The question is which of 12 crystals that contain lanthanum has a density of 3.543 g/cm³, within 0.200 g/cm³. The density is calculated with PBE in VASP, for one candidate at a time. The table below lists the mean atomic mass of each candidate. These values are already known.

```
candidate  structure  mean atomic mass (u)
La2SiF2         P4mm                  68.8
LaTe4            R3m                 129.9
La2Y2O        I4/mmm                  94.3
LaYN2         P4/nmm                  64.0
KCaLaFeO6      F-43m                  37.0
LaScF2        P6/mmm                  55.5
La3F           Fm-3m                 108.9
LaNbO           P4mm                  82.6
LaTlCl4         R-3m                  80.8
LaScAs2         R-3m                  83.4
LaNb4O         F-43m                  87.8
LaOs3           P4mm                 177.4
```

For crystals that contain lanthanum, a higher mean atomic mass mostly goes with a higher density. The search uses this as a guide.

The search starts with LaTlCl4. It gives 4.216 g/cm³. This lies above the target. A crystal with a lower mean atomic mass is tried next: La2SiF2, at 68.8 u. The result is 3.703 g/cm³. This is the crystal that was looked for. The search ends here.